**Strain along [0001] under uniaxial stress required for a target uniaxial stress in SiGe2Sn (R3m)**

The question here is at which strain along [0001] under uniaxial stress the uniaxial stress of SiGe2Sn (R3m) reaches 1.3 GPa, within 0.3 GPa. Calculations with PET-MAD-S 1.6 in UPET are used to answer it. Only the settings -2.4, -1.2, +1.2 and +2.4 % can be used for the calculations.

We start at -1.2 %, which gives -1.3 GPa. So far the result is too low. It is known that more stretching needs more tensile stress, and this points to +2.4 % as the next setting. That run gives 2.6 GPa.

The straight line through the last two points crosses the target at about +1.2 %. Running at +1.2 %, the closest available setting, gives 1.3 GPa. The value falls within the tolerance of the target, which completes the search in three runs.